One of 14 crystals that contain niobium is wanted with a volume per atom of 13.502 Å³, within 0.300 Å³. Candidates are calculated one at a time with optB86b-vdW, using VASP. The mean atomic mass of all candidates is already available and is shown below.

<table>
<tr><th>candidate</th><th>structure</th><th>mean atomic mass (u)</th></tr>
<tr><td>Nb3W5</td><td>Im-3m</td><td>150</td></tr>
<tr><td>Ti2NbCN2</td><td>I4/mmm</td><td>38</td></tr>
<tr><td>NbIr</td><td>P4/mmm</td><td>143</td></tr>
<tr><td>NbAs</td><td>I4_1md</td><td>84</td></tr>
<tr><td>ZrNbO4</td><td>R-3m</td><td>41</td></tr>
<tr><td>SrNb2PbO6</td><td>P4/mmm</td><td>58</td></tr>
<tr><td>NbMoN2</td><td>P-3m1</td><td>54</td></tr>
<tr><td>NbCd2SbAs4</td><td>Pmm2</td><td>92</td></tr>
<tr><td>Ti2NbMoC4</td><td>P2/m</td><td>42</td></tr>
<tr><td>Ba3MgNb2O9</td><td>P-3m1</td><td>51</td></tr>
<tr><td>Nb2Cu3Ag</td><td>P3m1</td><td>81</td></tr>
<tr><td>Ti3NbSi8</td><td>C222</td><td>38</td></tr>
<tr><td>TaNbMo6</td><td>P4/mmm</td><td>106</td></tr>
<tr><td>NbGe</td><td>rock salt</td><td>83</td></tr>
</table>

Among crystals that contain niobium, the mean atomic mass and the volume per atom tend to rise together in earlier results, so a higher mean atomic mass points to a larger volume per atom. This helps decide where to look. To start with, NbMoN2 is calculated and gives 10.454 Å³. That is too low, so the next candidate should have a higher mean atomic mass: Nb2Cu3Ag, with 81 u. It gives 15.056 Å³. Since the value is above the target, the search moves to a crystal with a lower mean atomic mass, namely SrNb2PbO6 (58 u), which gives 13.273 Å³. With that, the target of 13.502 Å³ is met within the tolerance, and the search has found its crystal after three runs.